Adjusting biaxial strain in the (001) plane to reach a set minimum direct gap for HfO2 (I4_1/amd)

Aim: find the biaxial strain in the (001) plane at which HfO2 (I4_1/amd) has a minimum direct gap of 4.71 eV, within 0.01 eV. Calculations with vdW-DF in SIESTA. Only the following settings are open for runs: -1, -0.5, 0, +0.5 and +1 %.

At 0 % the first run gives 4.63 eV. Below target. To find the direction, a second run at +0.5 %: 4.58 eV. A linear estimate gives about -0.80 %. Run at -1 %, nearest possible: 4.74 eV. A straight line through the last two runs reaches the target at about -0.72 %. Nearest available setting -0.5 %: 4.69 eV. Between -1 % and -0.5 % there is no further setting, and the target 4.71 eV lies between their results without either being within tolerance. Nearest result: 4.69 eV, from -0.5 %. Estimated crossing by straight line: about -0.70 %.